## Nb3Al2Mo3 (Pmm2): the strain along [100] under uniaxial stress required for a specified mean nearest-neighbour distance

To locate the strain along [100] under uniaxial stress giving a mean nearest-neighbour distance of 2.5752 Å (within 0.0004 Å) for Nb3Al2Mo3 (Pmm2), a series of PBEsol calculations was run in VASP 6.6.1. The grid of settings comprised -0.8, 0, +0.8 and +1.6 % only.

A first calculation was made at 0 % and gave 2.5729 Å.

Because stretching a crystal usually moves its atoms apart, and the result up to that point was too low, +0.8 % was chosen next. It gave 2.5750 Å.

This lay close enough to the target of 2.5752 Å, and the search stopped after two runs.